### Selection from single layers by electron affinity

Which of 12 single layers has an electron affinity of 3.743 eV, within 0.070 eV? We calculate the electron affinity one candidate at a time with LDA in GPAW 26.7.0. Before the calculations, each crystal structure was relaxed with r2SCAN+rVV10. For each candidate, the band gap is known from earlier calculations and is listed below.

| candidate | band gap (eV) |
|---|---|
| B2O3 | 5.147 |
| ZrI2 | 0.393 |
| W2Te3S | 1.102 |
| GeO | 2.010 |
| SnO | 2.523 |
| WTe2 | 1.069 |
| BN | 4.509 |
| PbO | 2.641 |
| CdH2O2 | 2.175 |
| GeSnBi4Te8 | 0.679 |
| Sn2TeSe | 0.942 |
| CdI2 | 2.492 |

Among single layers, previous calculations indicate that those with a larger band gap tend to have a smaller electron affinity. The search uses this trend.

First, CdH2O2 is calculated, yielding 2.386 eV. Since the value lies below the target, we choose ZrI2, a crystal with a smaller band gap (0.393 eV). It returns 3.694 eV. This crystal meets the target of 3.743 eV within the tolerance, so the search stops here.